### Biaxial strain in the (100) plane as a means of setting the in-plane stress of BiO2 (C2/c)

At which biaxial strain in the (100) plane does the in-plane stress of BiO2 (C2/c) attain -2.916 GPa, within a tolerance of 0.500 GPa? This question is addressed by r2SCAN calculations in VASP. Runs could be performed exclusively at -3, -1.5, +1.5 and +3 %, and no intermediate settings were considered.

A first calculation is made at +3 %, giving 4.940 GPa. The current value is too high. As more stretching needs more tensile stress, the appropriate next setting is +1.5 %, for which the calculation returned 2.637 GPa. A straight line through the last two runs reaches the target at approximately -2.1 %. The nearest available setting, -1.5 %, gives -2.871 GPa. With this result inside the tolerance, the search is complete after three runs in total.